For NbWSi4 (Amm2), we look for the biaxial strain in the (010) plane that brings the density to 7.563 g/cm³, allowing a tolerance of 0.020 g/cm³. Each run is a calculation with r2SCAN in VASP. We should keep in mind that runs can only be made at the following settings: -1.2, 0, +1.2 and +2.4 %.

The first calculation is done at +1.2 %. It gives 7.448 g/cm³. The value so far is too low. Since stretching a crystal usually lowers its density, the next setting should lie on the side this indicates, and so we take −1.2 %, which gives 7.668 g/cm³. If we draw a straight line through the last two points, it meets the target near −0.1 %. We take 0 %, the closest setting we have, and obtain 7.556 g/cm³. That lies within the tolerance of the target, so the search ends here.

For reference, all of these runs are collected here in the order they were carried out.

```json
[
  {"strain (%)": 1.2, "density (g/cm³)": 7.448},
  {"strain (%)": -1.2, "density (g/cm³)": 7.668},
  {"strain (%)": 0, "density (g/cm³)": 7.556}
]
```